**A screen of sheets that contain platinum for a target ionisation energy**

The search covers 8 sheets that contain platinum. Its aim is an ionisation energy of 7.27 eV, within 0.06 eV. Each step is one calculation with PBEsol in Quantum ESPRESSO 7.5.

Each candidate has a mean nearest-neighbour distance from earlier calculations. These values are collected in the table.

| candidate | mean nearest-neighbour distance (Å) |
|---|---|
| ZrPtSe2S2 | 2.453 |
| HfPt2SnS8 | 2.414 |
| NiPtO4 | 1.904 |
| PtO2 | 2.024 |
| Pt2SnSe4S2 | 2.454 |
| Pt2SnTe4S2 | 2.542 |
| PtS2 | 2.375 |
| Pt2SnTe2Se2S2 | 2.496 |

Earlier results for sheets that contain platinum show a trend. Those with a larger mean nearest-neighbour distance mostly have a lower ionisation energy. This guides the choice of candidate. The calculation for PtS2 comes first. Its ionisation energy is 6.35 eV. The result falls short. Next comes PtO2, with a smaller mean nearest-neighbour distance of 2.024 Å. The calculation gives 6.88 eV. The value is too low. The search moves to a smaller mean nearest-neighbour distance. For NiPtO4, with 1.904 Å, the result is 7.27 eV. This is the crystal sought. The search stops after three runs.